This search determines the pressure that gives AlCoCu (Pm) a maximum atomic spin moment of 1.00 μB within 0.01 μB. Each run is a PBE calculation in VASP. The available settings are limited to 0, 2.5, 5 and 7.5 GPa.

The first run, at 0 GPa, gives 1.05 μB.
The first run used the setting at one end of the range. Its value was too high. Only settings on one side are left, so 5 GPa is next. It gives 0.95 μB.
A linear estimate based on the last two runs gives roughly 2.5 GPa. The next run uses 2.5 GPa, nearest to that, and yields 1.00 μB.
The value falls inside the tolerance, which ends the search.